This section identifies which of 16 films with (11-20) faces has an ionisation energy of 6.30 eV, within 0.06 eV. We calculated candidates one by one with PBE+D3(BJ) in SIESTA. The crystal structures had been relaxed beforehand with PBE. Earlier calculations provide the band gap for all candidates. The table lists them.

```json
[
  {"candidate": "In5As3P2(11-20)", "crystal structure": "R3m", "film": "8.6 Å", "band gap (eV)": 1.09},
  {"candidate": "Mg2ZnCdO4(11-20)", "crystal structure": "R3m", "film": "4.7 Å", "band gap (eV)": 1.15},
  {"candidate": "Al3GaAs3P(11-20)", "crystal structure": "R3m", "film": "10.0 Å", "band gap (eV)": 0.87},
  {"candidate": "Zn2SeS(11-20)", "crystal structure": "P3m1", "film": "3.9 Å", "band gap (eV)": 3.37},
  {"candidate": "Mg5Se2S3(11-20)", "crystal structure": "R3m", "film": "6.2 Å", "band gap (eV)": 2.97},
  {"candidate": "In4SbAs3(11-20)", "crystal structure": "P3m1", "film": "4.4 Å", "band gap (eV)": 1.76},
  {"candidate": "Al2Ga3As4P(11-20)", "crystal structure": "R3m", "film": "8.1 Å", "band gap (eV)": 1.20},
  {"candidate": "Al4C3(11-20)", "crystal structure": "R-3m", "film": "6.7 Å", "band gap (eV)": 1.44},
  {"candidate": "MgHgTeSe(11-20)", "crystal structure": "R3m", "film": "11.2 Å", "band gap (eV)": 1.35},
  {"candidate": "Ga2In3As3P2(11-20)", "crystal structure": "R3m", "film": "8.4 Å", "band gap (eV)": 1.22},
  {"candidate": "Zn3CdS4(11-20)", "crystal structure": "P3m1", "film": "7.8 Å", "band gap (eV)": 2.56},
  {"candidate": "AlIn4As3P2(11-20)", "crystal structure": "R3m", "film": "4.2 Å", "band gap (eV)": 1.87},
  {"candidate": "ZnCdTe2(11-20)", "crystal structure": "P3m1", "film": "4.5 Å", "band gap (eV)": 2.73},
  {"candidate": "LiInTe2(11-20)", "crystal structure": "P3m1", "film": "4.6 Å", "band gap (eV)": 2.11},
  {"candidate": "LaAgO2(11-20)", "crystal structure": "P6_3/mmc", "film": "5.8 Å", "band gap (eV)": 2.22},
  {"candidate": "GaInAs2(11-20)", "crystal structure": "R3m", "film": "10.6 Å", "band gap (eV)": 0.82}
]
```

Earlier results for films with (11-20) faces show that those with a larger band gap mostly have a higher ionisation energy. We used this to guide the choice. For Al3GaAs3P(11-20), the first candidate, the ionisation energy is 5.18 eV. The value is too low. The next candidate, LaAgO2(11-20), has a larger band gap of 2.22 eV and gives 3.69 eV. The result for LaAgO2(11-20) moved away from the target, against the rule of thumb. The band gap is not all that counts. To raise the result, we chose Mg5Se2S3(11-20), whose band gap is larger (2.97 eV). This gives 5.90 eV. A straight line through the last two results points to a band gap near 3.11 eV. The nearest candidate left is Zn2SeS(11-20) (3.37 eV), and it gives 6.26 eV. The result is within the tolerance, so the search ends with this crystal after four runs.